The task is to find the pressure at which the lattice parameter c of NaPTeSe (P3m1) reaches 6.9559 Å, within 0.0200 Å. Calculations with PBEsol in VASP answer this. Calculations are available only at 0, 1.5, 3 and 4.5 GPa.

At 0 GPa, the first run gives 7.2117 Å. A result that is too high calls for a change of setting. The change is chosen because pressure usually shortens the lattice parameters. 1.5 GPa is taken next. It yields 7.0764 Å. By a straight line through the last two results, the target lies at about 2.8 GPa. Of the available settings, 3 GPa is nearest. It yields 6.9649 Å. The target of 6.9559 Å is reached within the tolerance. The search ends after three runs.